Our goal is a band gap of 0.27 eV, within 0.06 eV, among 9 crystals that contain indium. We run PBEsol in GPAW 26.7.0 on one candidate at a time. Before running these calculations, we relaxed all structures with r2SCAN. For every candidate, the mean atomic mass is known beforehand and listed here.

| candidate | mean atomic mass (u) |
|---|---|
| GaInSbP (P3m1) | 84 |
| Al5Ga6InSb9As3 (Cm) | 83 |
| In2CdSnAs3P (Cm) | 90 |
| In2CdSnP4 (I-42m) | 73 |
| AlGa2InP4 (P-42m) | 51 |
| YScInN3 (Pm) | 48 |
| Ga5InSb5As (Cm) | 96 |
| ScInO3 (Pna2_1) | 42 |
| AlGaIn2As4 (P-42m) | 78 |

Within crystals that contain indium, earlier results link the two properties. Crystals with a higher mean atomic mass mostly have a smaller band gap, and we pick the next candidate with this in mind.

For In2CdSnP4, the first crystal we try, the result is 0.42 eV.

Too high. We pick AlGaIn2As4, whose mean atomic mass is higher at 78 u, and obtain 0.23 eV.

That matches the target within the tolerance, and the search ends with this crystal.